### Searching crystals of space group Pmm2 that contain antimony for a given formation energy

Among 14 crystals of space group Pmm2 that contain antimony we look for a crystal whose formation energy is -0.20 eV/atom to within 0.04 eV/atom. Each candidate is calculated separately with PET-OMAD-S, using UPET.

Known mean atomic masses of the candidates:

| candidate | mean atomic mass (u) |
|---|---|
| GaBiSbP | 107.86 |
| Sr3SbP | 83.12 |
| Ag3AuBi3Sb | 158.66 |
| GaAg6Sb | 104.84 |
| GaIn3Sb3N | 99.18 |
| TaNb3Sb4 | 118.34 |
| Ca3SbP | 54.59 |
| AlIn3Sb3P | 95.96 |
| Al4Sb2AsP | 57.17 |
| AlIn3Sb2P2 | 84.61 |
| GaInSbP | 84.32 |
| Al4SbP3 | 40.33 |
| Al4SbAs2P | 51.31 |
| Cu6SnSb | 77.72 |

Among crystals of space group Pmm2 that contain antimony, earlier results show a common trend: the higher the mean atomic mass, the higher the formation energy, in most cases. This trend directs the search. For Ag3AuBi3Sb, chosen first, the result is 0.07 eV/atom. Since the value exceeds the target, we turn to a crystal with a lower mean atomic mass, TaNb3Sb4 (118.34 u). Its result is -0.18 eV/atom. With a result this close to -0.20 eV/atom, this crystal is the one looked for, and the search is complete.